**Looking through crystals that contain oxygen for a given transverse speed of sound**

This entry searches 12 crystals that contain oxygen for one with a transverse speed of sound of 4.76 km/s, allowing 0.10 km/s. I calculate candidates in turn with PBEsol, using Quantum ESPRESSO.

Earlier calculations provide the volume per atom for all candidates, listed here.

| candidate | volume per atom (Å³) |
|---|---|
| MgSiO3 (R-3c) | 10.488 |
| ScGaO3 (R32) | 10.608 |
| BaSnO3 (cubic perovskite) | 14.070 |
| HfGe2SnO8 (Cmmm) | 10.854 |
| LiNbO3 (P4/mbm) | 11.242 |
| Al2O3 (R-3c) | 8.593 |
| Na6SO5 (P3) | 14.031 |
| Ca2SO (P4/mmm) | 18.418 |
| SnSiO4 (C222_1) | 16.126 |
| MgTiO3 (cubic perovskite) | 10.948 |
| LiAlGeO4 (I-4) | 12.207 |
| ScAlGa2O6 (R3) | 9.840 |

For crystals that contain oxygen, those whose volume per atom is larger have mostly had a transverse speed of sound that is lower, according to earlier results. That guides which candidate comes next.

1. The first candidate is BaSnO3, and its transverse speed of sound comes out as 3.68 km/s.
2. Below target. The next choice is LiNbO3, with a smaller volume per atom of 11.242 Å³, giving 4.77 km/s.

That matches the target of 4.76 km/s, and the search stops after two runs.